The static permittivity of LaYO3 (P3m1) as a function of pressure

For LaYO3 (P3m1), we want the pressure at which its static permittivity equals 17.85 within 0.30. Runs with PBEsol in VASP 6.6.1 settle this. Only the settings 0, 5, 10 and 20 GPa were available for the calculations.

Starting with 0 GPa, we get 21.75.

Our first run used the outermost setting there is, and the value it gave is too high. That leaves just one side to explore, so we move on to 10 GPa, which yields 17.84.

With this result inside the tolerance, we can stop the search.